For Sc4AlIn3N8 (Cm), we look for the share of In replaced by Ga that gives a density of 5.54 g/cm³, accepting a deviation of 0.03 g/cm³. The runs are done with SIESTA 5.4.2 at the WC level. In this protocol, the allowed settings are fixed to 0, 33.3, 66.7 and 100 %. Intermediate settings cannot be run.

At 33.3 %, the first calculation gives 5.78 g/cm³. This is too high, and one point alone does not tell us which way to move. The second run, at 0 %, gives 5.99 g/cm³. A straight line through the last two runs reaches the target at about 71 %. The nearest available setting is 66.7 %, which gives 5.56 g/cm³. This lies within the tolerance around the target of 5.54 g/cm³, so the search ends after three runs.

The table that follows records each run in turn, in the order of execution.

| share replaced (%) | density (g/cm³) |
|---|---|
| 33.3 | 5.78 |
| 0 | 5.99 |
| 66.7 | 5.56 |